Problem: among 15 films with (110) faces, find one with an electron affinity within 0.100 eV of 1.718 eV. Method: HSEsol, in VASP, calculating one candidate after another. The atomic positions and cell shapes come from an earlier relaxation with PBE.

Earlier calculations give the band gap of each candidate, listed in the table below.

| candidate | crystal structure | film | band gap (eV) |
|---|---|---|---|
| LiGaTe2(110) | I-42d | 9.1 Å | 2.552 |
| MgO(110) | rock salt | 4.5 Å | 2.593 |
| Li3Sb(110) | Fm-3m | 4.6 Å | 1.137 |
| CsI(110) | – | 11 Å, Cs at the surface | 4.384 |
| CsRbI2(110) | – | 11 Å, Rb at the surface | 4.274 |
| BaCl2(110) | fluorite | 12.9 Å | 5.903 |
| KI(110) | CsCl type | 6.1 Å | 4.052 |
| SnO2(110) | – | 7 Å, Sn at the surface | 2.898 |
| Zr2Sn3O10(110) | – | 7 Å, Zr at the surface | 3.306 |
| InAs(110) | zinc blende | 6.6 Å | 1.084 |
| GaCuS2(110) | I-42d | 7.6 Å | 2.494 |
| TiPtSi(110) | half-Heusler | 10.4 Å | 0.538 |
| Ge5Sn(110) | C2/m | 7.9 Å, H-capped | 1.927 |
| SiGe(110) | zinc blende | 6.0 Å, H-capped | 2.156 |
| LiAgF2(110) | Pmn2_1 | 8.5 Å | 3.197 |

Among films with (110) faces, a larger band gap mostly goes with a smaller electron affinity, according to earlier results. This helps us choose the next candidate.

Our first choice is BaCl2(110), which gives 1.196 eV. This is too low, so we turn to a crystal with a smaller band gap: CsRbI2(110), with 4.274 eV. It gives 1.783 eV. The result fits the target of 1.718 eV, so this is the crystal we wanted. In all, the search took two runs.